To find the pressure that brings the volume per atom of Al3Cu2Pt (Fmm2) to 13.839 Å³ (tolerance 0.020 Å³), we ran a series of PBEsol calculations in VASP. Only the settings 0, 1.5, 3 and 4.5 GPa are accessible in the present set of runs.

A first calculation at 3 GPa results in 13.709 Å³.

At this stage the result was too low. It is known that pressure lowers the volume per atom, so 1.5 GPa was chosen next, giving 13.848 Å³.

This lies within the tolerance, and the search for 13.839 Å³ ended after two runs.